WSi2 (P6_222): which strain along [0001] under uniaxial stress gives a density of 9.87 g/cm³, to within 0.01 g/cm³? Calculations with PBEsol in VASP should answer this. The available settings are -1, 0, +1 and +2 %. No runs are possible between or beyond them.

Began at 0 % and got 9.97 g/cm³.

+2 % next, because the value is too high and stretching a crystal usually lowers its density. Result: 9.88 g/cm³. 9.88 g/cm³ at +2 % meets the target of 9.87 g/cm³. Done in two runs.